Among 11 crystals that contain zinc, one with a Debye temperature of 751.41 K, within 10.00 K, is sought. Calculations use PBEsol in the unnamed code, for one candidate at a time.

We already know the mean atomic mass of every candidate. The values are listed here.

```
candidate	structure	mean atomic mass (u)
ZnCd3HgS5	Cm	76
ZnCd4Te4Se	I-4m2	110
ZnPd	P4/mmm	86
Mg3ZnAg2	P6_3/mmc	59
Zn3HgSeS3	R3m	71
ZnAl2O4	spinel	26
ZnIn2O4	spinel	51
CaZnO2	R-3m	34
Zn2InN	R-3m	65
ZnCd3Te2Se2	P3m1	102
ZnFe2Co4Si	P4/nmm	55
```

Earlier results for crystals that contain zinc show that those with a higher mean atomic mass mostly have a lower Debye temperature. This guides the choice of candidate.

First comes CaZnO2. Its result is 479.57 K.

The value falls short of the target. A lower mean atomic mass is called for. ZnAl2O4 has 26 u and gives 745.01 K.

This is the crystal that was looked for. The search took two runs.